**Screening crystals of four elements for a target formation energy**

Search among 10 crystals of four elements for a formation energy of -0.8554 eV/atom, tolerance 0.1000 eV/atom. Method: PBEsol in SIESTA 5.4.2, one candidate per run.

Mean nearest-neighbour distance for each candidate, known from earlier calculations:

```
candidate           mean nearest-neighbour distance (Å)
Zr4HfP3C2 (R-3m)                                  2.451
MgScNO (P4/mmm)                                   2.185
Sr2ZrTiO6 (I4/m)                                  2.097
ZrHf2GeO8 (C2/m)                                  2.052
RbGaSeO (Pmm2)                                    2.255
Ti4CdP4S (I4/mmm)                                 2.410
ZrHfTi2Si4 (Pm)                                   2.526
Cd2CuGeO4 (Cm)                                    1.988
Sr3Zr3Co2Ni2 (Cm)                                 2.568
CdAu2GeTe4 (I-42m)                                2.717
```

Guide for the choice: among crystals of four elements, a larger mean nearest-neighbour distance has mostly come with a higher formation energy in earlier results. MgScNO is calculated first and gives -2.5255 eV/atom. Below target. Next candidate: ZrHfTi2Si4, whose mean nearest-neighbour distance is larger at 2.526 Å. Result: -0.8992 eV/atom. This is the crystal in question, and the search is done.